The task: find one of 13 crystals that contain zinc whose band gap is 2.838 eV, within 0.100 eV. We calculate candidates one by one with HSEsol in the unnamed code. We take the structures as relaxed with r2SCAN.

The table gives the known mean atomic mass of each candidate.

\begin{tabular}{lrr}
\hline
candidate & structure & mean atomic mass (u) \\
\hline
ZnSnAs2 & P-4m2 & 83 \\
Mg3Zn2CdO6 & P31m & 34 \\
MgZnO2 & P3m1 & 30 \\
ZnSnP2 & P-4m2 & 62 \\
Cu2ZnSnS4 & I-4 & 55 \\
ZnS & R3m & 49 \\
MgZn4O5 & C2/m & 37 \\
Mg2Zn2CdO5 & Imm2 & 37 \\
ZnIn2O4 & spinel & 51 \\
MgZnIn4O8 & F-43m & 48 \\
Zn3SeS2 & P-3m1 & 57 \\
Zn2SeS & I-42d & 60 \\
TiZnO3 & R-3 & 32 \\
\hline
\end{tabular}

Earlier results for crystals that contain zinc show that those with a higher mean atomic mass mostly have a smaller band gap. We use this to guide the choice.

Candidate one is ZnS. The calculation gives 3.264 eV. Too high. ZnIn2O4 has a higher mean atomic mass, 51 u. Its result is 2.845 eV. This crystal meets the target. No further calculation is needed.